### Finding the pressure at which ZrSi2GeO8 (C2/m) reaches a set lattice parameter c

For ZrSi2GeO8 (C2/m), the pressure is sought that brings the lattice parameter c to 4.427 Å, within 0.002 Å, using rigid-ion Morse calculations in LAMMPS. No setting other than 0, 2, 4, 6 and 8 GPa can be run.

Starting at 4 GPa, the value is 4.418 Å.

The value so far is too low. Since pressure usually shortens the lattice parameters, the next run uses 0 GPa, which gives 4.436 Å.

A straight line through the two latest results meets the target near 2.0 GPa, so the next run uses 2 GPa and gives 4.427 Å.

This matches the target within the tolerance. The search ends here, after three runs.